Among 12 crystals of space group Fm-3m, which reaches a Young's modulus of 220 GPa to within 7 GPa? Calculations with UPET at the PET-OMat-S level, one crystal at a time, decide it. From earlier calculations, the candidates have the following volumes per atom:

```
candidate  volume per atom (Å³)
GaPb3                     29.56
Sc6Cr2CN                  17.97
MnFeNi6                   11.15
LaAl2FeO6                 10.54
CaSc2GeO6                 13.64
HfVF6                     17.46
Sr2NiWS6                  20.91
FeCo8Se8                  16.19
K2InCoF6                  16.29
RbKCu2F6                  13.86
Ca2CrReO6                 11.91
Ba2MgTeO6                 13.99
```

For crystals of space group Fm-3m, earlier results mostly pair a larger volume per atom with a lower Young's modulus, and this guides the search.

First up is GaPb3: 12 GPa.

Below the target, hence Ba2MgTeO6 next, whose volume per atom of 13.99 Å³ is smaller. Result: 169 GPa.

Since the value is too low, we pick LaAl2FeO6 with its smaller volume per atom (10.54 Å³) and obtain 219 GPa.

This lies close enough to the target of 220 GPa, which makes this crystal the answer.